Finding the strain along [010] under uniaxial stress at which ZnCd3Se2S2 (Pm) reaches a given uniaxial stress

The task is to find the strain along [010] under uniaxial stress for which the uniaxial stress of ZnCd3Se2S2 (Pm) equals -0.362 GPa, allowing 0.070 GPa. Runs are done with PBE in VASP 6.6.1. Only -1.5, -0.75, +0.75 and +1.5 % can be run, and nothing else is available.

Began at -1.5 % and got -0.737 GPa. The result is too low, and more stretching needs more tensile stress. Moved to +0.75 % accordingly, which gives 0.353 GPa. Drawing a straight line through the last two points puts the target near -0.73 %. The closest setting on offer is -0.75 %. Result: -0.363 GPa. This is close enough to -0.362 GPa, so the search ends here, after three runs.